We ask at which pressure the density of Se2C (P4_2/mnm) reaches 3.77 g/cm³, within 0.06 g/cm³, and answer this with calculations using HSE06+D3 in VASP. Runs are available at 0, 1, 2 and 3 GPa and at no other settings.

The first run, at 0 GPa, gives 2.63 g/cm³. The current result is too low, and pressure raises the density. The next run therefore uses 1 GPa and yields 3.23 g/cm³.

A straight line through the last two runs reaches the target at about 1.9 GPa. The nearest available setting is 2 GPa, and it gives 3.56 g/cm³. The two most recent runs define a straight line that meets the target at about 2.6 GPa. The run at 3 GPa, the nearest available setting, gives 3.80 g/cm³. This is within the tolerance of the target value, so the search ends.